Finding the biaxial strain in the (0001) plane at which AlGa2As3 (P3m1) reached the mean nearest-neighbour distance we wanted

We wanted to find the biaxial strain in the (0001) plane at which AlGa2As3 (P3m1) had a mean nearest-neighbour distance of 2.4324 Å, give or take 0.0020 Å. For that we ran PBEsol in VASP. Only the settings -1.2, 0, +1.2 and +2.4 % are admissible for the calculations.

The first run, at +1.2 %, gave 2.4661 Å. At this point the value was too high. We knew that stretching a crystal usually moves its atoms apart, so we moved to 0 %, which gave 2.4514 Å. Joining the last two results with a straight line pointed to about -1.6 % for the target. The run at -1.2 %, the nearest available setting, gave 2.4326 Å. So we had hit the target within the tolerance and stopped.